Locating the biaxial strain in the (001) plane at which ZrTiPb2O6 (P4mm) attains a given minimum direct gap

For ZrTiPb2O6 (P4mm), the question is which biaxial strain in the (001) plane brings the minimum direct gap to 2.530 eV, within 0.030 eV. This is answered by calculations with PBEsol in the unnamed plane-wave code. Runs are limited to -2.4, -1.2, 0, +1.2 and +2.4 %, and no intermediate settings are available.

The initial calculation at +2.4 % yields 1.873 eV. At the extreme setting used first, the value was too low. Settings on one side are therefore the only ones left, and 0 % was tried next. It gave 2.079 eV. The last step went the right way but not far enough, so the next run is at -2.4 %, further on. It gives 2.524 eV. The result is within the tolerance of the target value, so no further runs are needed.